This search looked for an effective hole mass of 0.392 mₑ, within 0.020 mₑ, among 12 crystals with the wurtzite structure. The effective hole mass was computed candidate by candidate with WC in FLEUR. The calculations used structures relaxed beforehand with PBEsol.

Values of band gap for all candidates were available from earlier calculations and are tabulated below.

```
candidate,band gap (eV)
ZnS,2.1
ZnO,0.7
BN,5.0
GeC,2.3
MgSe,2.5
AlN,4.1
MgTe,2.4
LiBr,4.8
MgO,3.4
BeS,3.5
CdSe,0.5
SiC,2.2
```

For crystals with the wurtzite structure, earlier results indicated that the effective hole mass was mostly larger when the band gap was larger. Candidates were picked on that basis.

For MgTe, the first candidate, the result was 0.444 mₑ. Too high. A smaller band gap was sought, and ZnS, at 2.1 eV, gave 0.423 mₑ. Above target, so the search moved to a smaller band gap: ZnO (0.7 eV) gave 0.403 mₑ. This crystal met the target, so the search stopped here.